Reaching a target c-axis phonon-limited resistivity at 300 K in LaI (NiAs type) by varying the strain along [0001] under uniaxial stress

To find the strain along [0001] under uniaxial stress at which LaI (NiAs type) has a c-axis phonon-limited resistivity at 300 K of 49.4 μΩ cm, within 1.0 μΩ cm, a series of PBEsol calculations was run in the unnamed plane-wave code. Runs can be performed at -2.4, -1.2, 0, +1.2 and +2.4 %, and at no settings in between.

The first run, at -1.2 %, gives 52.5 μΩ cm. The result exceeds the target, and one run is not enough to tell which way to go. At -2.4 %, the second run yields 49.3 μΩ cm. Since this falls within the tolerance, the search is finished. If one interpolates between the runs, 49.4 μΩ cm is obtained exactly at approximately -2.36 %.